### Finding the thickness of a film with (10-10) faces at which YAuSn (P6_3mc) reaches a target density of states near the Fermi level

Calculations with PBE in Quantum ESPRESSO are used to find the thickness of a film with (10-10) faces at which the density of states near the Fermi level of YAuSn (P6_3mc) equals 1.048 states/eV per atom within 0.030 states/eV per atom. Only the settings 4.1, 8.2, 12.2 and 16.3 Å are available for calculation, and no values in between can be run.

The search begins at 12.2 Å, with a result of 0.474 states/eV per atom. Too low, but the direction is not yet clear from a single run. A second run at 8.2 Å gives 0.519 states/eV per atom. Right direction, too small a step. The next run, at 4.1 Å, gives 1.032 states/eV per atom. This is within the tolerance. The search is complete after three runs.

For reference, the runs described so far are listed below in the order of their execution.

| thickness (Å) | DOS within 0.2 eV of the Fermi level (states/eV per atom) |
|---|---|
| 12.2 | 0.474 |
| 8.2 | 0.519 |
| 4.1 | 1.032 |